## Selection by effective hole mass among crystals that contain strontium

Among 11 crystals that contain strontium, the one with an effective hole mass of 3.0 mₑ, within 0.1 mₑ, is sought. Candidates are calculated one after another with mBJ, using VASP. These calculations used structures relaxed in advance with r2SCAN.

For each candidate, the minimum direct gap has been determined in earlier calculations:

```json
[
  {"candidate": "Sr2TaAlO6", "structure": "P4/mmm", "minimum direct gap (eV)": 2.890},
  {"candidate": "SrCa2Se3", "structure": "P-3m1", "minimum direct gap (eV)": 3.669},
  {"candidate": "BaSr2Hf3O9", "structure": "P4/mmm", "minimum direct gap (eV)": 5.550},
  {"candidate": "Sr3HfSn2O9", "structure": "P4/mmm", "minimum direct gap (eV)": 4.102},
  {"candidate": "Sr3As2O8", "structure": "R-3m", "minimum direct gap (eV)": 6.331},
  {"candidate": "Sr2TaInO6", "structure": "Fm-3m", "minimum direct gap (eV)": 5.590},
  {"candidate": "Sr3HfTi2O9", "structure": "P-3m1", "minimum direct gap (eV)": 3.481},
  {"candidate": "SrCa2S3", "structure": "P-3m1", "minimum direct gap (eV)": 4.085},
  {"candidate": "Sr2ZrHfO6", "structure": "Fm-3m", "minimum direct gap (eV)": 4.715},
  {"candidate": "SrCa2Te3", "structure": "P-3m1", "minimum direct gap (eV)": 3.074},
  {"candidate": "Sr6BiAsN2", "structure": "Fm-3m", "minimum direct gap (eV)": 1.005}
]
```

The choice was guided by a trend found in earlier results for crystals that contain strontium: where the minimum direct gap is larger, the effective hole mass is mostly larger as well.

1. The first calculation, for SrCa2Se3, yields an effective hole mass of 0.5 mₑ.
2. The result lies below the target, so Sr2TaInO6, whose minimum direct gap is larger at 5.590 eV, is calculated next. It yields 1.5 mₑ.
3. The value falls short of the target. The next candidate therefore has a larger minimum direct gap: Sr3As2O8, at 6.331 eV, which gives 3.0 mₑ.

This crystal is therefore the one sought.